Goal: find the pressure at which Al6Sb2As3P (Cm) has a lattice parameter c of 8.039 Å, within 0.010 Å. We use PBE calculations in VASP. Values are available at 0, 2, 4 and 8 GPa. Other settings have no entries.

Run 1 is at 2 GPa. The result is 8.224 Å.

The current value is too high. The next setting is 4 GPa, because pressure usually shortens the lattice parameters. The result is 8.153 Å.

Drawing a straight line through the last two results puts the target near 7.2 GPa. The closest setting we can use is 8 GPa. The result is 8.034 Å.

This is close enough to 8.039 Å. The search is complete.